# Which biaxial strain in the (0001) plane puts the mean nearest-neighbour distance of ZnS (wurtzite) where we want it

The question is at which biaxial strain in the (0001) plane the mean nearest-neighbour distance of ZnS (wurtzite) reaches 2.28 Å, within 0.01 Å. I answered it with PBEsol calculations in ABINIT 10.8.3. Only the following settings are available for the runs: -3, -2, -1 and 0 %.

I started at 0 %, which gives 2.32 Å. The value so far is too high. Since stretching a crystal usually moves its atoms apart, the next setting to try is -1 %, and that gives 2.31 Å. Moving on in the same direction, to -2 %, gives 2.30 Å. That step went the right way but not far enough, so the next run is further on, at -3 %. It gives 2.28 Å. The result is within the tolerance around the target, which ends the search after four runs.